### Reaching a target lattice parameter c in FeRuSb2O6 (C2/m) through the pressure

To find the pressure at which FeRuSb2O6 (C2/m) has a lattice parameter c of 7.593 Å (within 0.030 Å), I ran PET-OMat-S calculations in UPET 0.3.1. Calculations can only be done at 0, 5, 10 and 20 GPa.

I started at 0 GPa, which gives 8.174 Å. So far the value is too high. The next setting follows from the fact that pressure usually shortens the lattice parameters, which points to 5 GPa. Its result is 7.840 Å. A straight line through the last two runs reaches the target at about 8.7 GPa. The nearest available setting is 10 GPa, which gives 7.708 Å. The last step helped but did not go far enough. At 20 GPa, further in the same direction, the result is 7.580 Å. With this result inside the tolerance, the search is complete after four runs.

Below is each run in turn, in the same order as in the text above.

| pressure (GPa) | c (Å) |
|---|---|
| 0 | 8.174 |
| 5 | 7.840 |
| 10 | 7.708 |
| 20 | 7.580 |